Calculations with CP2K 2026.2 at the rev-vdW-DF2 level are employed to determine the pressure at which the band gap of ScZnInO4 (R3m) equals 1.865 eV within 0.010 eV. All crystals were first relaxed at the LDA level, and these structures were then used throughout. It should be kept in mind that the available settings are limited to 0, 4, 8 and 12 GPa.

Starting at 8 GPa, one obtains 2.022 eV. This value is too high, and since a single run cannot show which direction to take, a second run is made at 12 GPa, giving 2.098 eV.

A linear estimate based on the two latest runs gives roughly -0.3 GPa, and the calculation at the closest available setting, 0 GPa, returns 1.858 eV. The result is therefore close enough to the target, and the search concluded after three runs.